Calculations with AM05 in SIESTA 5.4.2 are used to find the pressure for which ZnPbTe2 (I4/mcm) attains a lattice parameter c of 6.99 Å, to within 0.01 Å. The settings considered here are restricted to 0, 1, 2, 3 and 4 GPa.

A first calculation at 0 GPa gives 7.11 Å. It is known that pressure usually shortens the lattice parameters. With the current value too high, the calculation was therefore repeated at 1 GPa, which yielded 7.06 Å. From a straight line through the two most recent results, the target is expected at about 2.4 GPa. The run is made at 2 GPa, the nearest available setting, and gives 7.03 Å. A straight line through the last two runs reaches the target at about 3.3 GPa. The nearest available setting, 3 GPa, gives 6.99 Å. The target is thus reached within the tolerance, and the search was completed after four runs.